Which pressure gives GeO2 (rutile) the wanted volume per atom

The aim is the pressure at which the volume per atom of GeO2 (rutile) comes to 9.435 Å³, within 0.020 Å³. The runs use PET-OMat-S in UPET. No setting other than 0, 2.5, 5, 7.5 and 10 GPa can be run.

The first run, at 0 GPa, gives 9.759 Å³. It is known that pressure lowers the volume per atom. The value so far is too high, so the search continues with 2.5 GPa, which yields 9.639 Å³.

Drawing a straight line through the last two points puts the target near 6.7 GPa. At 7.5 GPa, the nearest available setting, the value is 9.425 Å³. This matches the target within the tolerance. The search ends here, after three runs.

The complete list of runs, in the sequence they were carried out, is given here.

\begin{tabular}{lr}
\hline
pressure (GPa) & volume per atom (Å³) \\
\hline
0 & 9.759 \\
2.5 & 9.639 \\
7.5 & 9.425 \\
\hline
\end{tabular}